# Matching a target maximum zone-centre phonon frequency without LO shift among crystals of three elements

Among 11 crystals of three elements, which one reaches a maximum zone-centre phonon frequency without LO shift of 629.06 cm⁻¹, within 10.00 cm⁻¹? Calculations with r2SCAN in the unnamed plane-wave code go through them one at a time.

Here is the mean nearest-neighbour distance for each candidate, taken from earlier calculations.

```
candidate             mean nearest-neighbour distance (Å)
TiNbC (P3m1)                                        2.152
GaInAs2 (P-4m2)                                     2.518
Zn2HgS3 (I2_12_12_1)                                2.410
Al2CuRu (P4/mmm)                                    2.564
Al2InAs3 (P3m1)                                     2.481
Mn2AlCo (F-43m)                                     2.558
BaAlGa (P-6m2)                                      2.942
Al5As2P3 (I-4m2)                                    2.401
Ta2MoO8 (Cmm2)                                      1.868
BeCd2Se3 (P3m1)                                     2.442
Mg3ZnSe4 (Cmmm)                                     2.700
```

Among crystals of three elements, a larger mean nearest-neighbour distance has mostly gone with a lower maximum zone-centre phonon frequency without LO shift in earlier results. That is used here to pick candidates. First up is Al2InAs3, which gives 372.19 cm⁻¹. Below target. Next is TiNbC, chosen for its smaller mean nearest-neighbour distance (2.152 Å), and it gives 611.72 cm⁻¹. Since the value falls short, we turn to Ta2MoO8, with a smaller mean nearest-neighbour distance of 1.868 Å. The result is 969.28 cm⁻¹. Result: no crystal found. The expected mean nearest-neighbour distance is somewhere between 1.868 Å and 2.152 Å, going by the data so far and the rule used to pick candidates. No untried candidate lies in that interval. For reference, the closest value came from TiNbC: 611.72 cm⁻¹.